Our task is to find the share of Te replaced by Se at which Zn4Cd2Te3S3 (Cm) has a mean nearest-neighbour distance of 2.4855 Å, within 0.0030 Å. We shall do this by running MACE-MPA-0 calculations in MACE 0.3.16. We are limited to a fixed set of settings here, namely 0, 33.3, 66.7 and 100 %, so no other values can be chosen.

Starting at 0 %, we obtain 2.4947 Å.

Our first run sat at one end of the range of settings, and the value it gave was too high. The only way forward is towards the other end, so we try 66.7 % next and obtain 2.4606 Å.

If we draw a straight line through the last two results, it meets the target at roughly 18 %. We therefore run at 33.3 %, the closest available setting, and get 2.4835 Å.

This is near enough to 2.4855 Å, so we stop after three runs.